### Finding a target density among crystals of three elements

Among 11 crystals of three elements, I searched for a density of 4.64 g/cm³ within 0.10 g/cm³, running SevenNet-l3i5 in SevenNet 0.13.0 for one candidate at a time. Mean atomic mass is available for all candidates beforehand:

| candidate | mean atomic mass (u) |
|---|---|
| GaInBi2 (P4_2/nmc) | 151 |
| LiNbO3 (cubic perovskite) | 30 |
| Y3AlN4 (Pm) | 44 |
| Zr3GeO8 (I4/mmm) | 40 |
| V2CoSe4 (C2/m) | 68 |
| TiSnS4 (Pc) | 49 |
| ZrSnO3 (P4mm) | 52 |
| CsCdH3 (cubic perovskite) | 50 |
| TiTaSi4 (Amm2) | 57 |
| LaSiB12 (P4/mmm) | 21 |
| Zr2TiO6 (C222) | 36 |

Earlier results for crystals of three elements show that those with a higher mean atomic mass mostly have a higher density. That guides the choice here.

I started with LiNbO3. Result: 3.87 g/cm³. Since the value is too low, a higher mean atomic mass is needed. Y3AlN4, with 44 u, gives 4.58 g/cm³. This crystal meets the target within the tolerance. Total: two runs.